Finding a match in mean nearest-neighbour distance among crystals that contain tantalum

The question is which of 12 crystals that contain tantalum has a mean nearest-neighbour distance of 2.5287 Å, within 0.0200 Å. I calculated the mean nearest-neighbour distance with PW91 in GPAW, one candidate at a time. The table lists the mean atomic mass of each candidate, which was known beforehand:

| candidate | structure | mean atomic mass (u) |
|---|---|---|
| ZrTaB2 | P4/mmm | 73 |
| TaIn | CsCl type | 148 |
| TaSi | I-4m2 | 105 |
| TaSi | Cmmm | 105 |
| TaNbCo6 | P-6m2 | 78 |
| K2TaNbO6 | Fm-3m | 45 |
| TaC | rock salt | 96 |
| ZrTaGe2 | P4/mmm | 104 |
| TaN | WC type | 97 |
| TaNbP2 | Imm2 | 84 |
| ZrTaC2 | P4/mmm | 74 |
| KNaTa2O6 | R3 | 52 |

Among crystals that contain tantalum, the earlier data show mean atomic mass and mean nearest-neighbour distance mostly rising together: a higher mean atomic mass usually means a larger mean nearest-neighbour distance. The choice of candidates follows that. I started with KNaTa2O6, which gives 2.0586 Å. The value falls short, so the search moves to a higher mean atomic mass. TaSi (I-4m2), with 105 u, comes out at 2.5441 Å. It's within the tolerance, so this is the one. Total: two runs.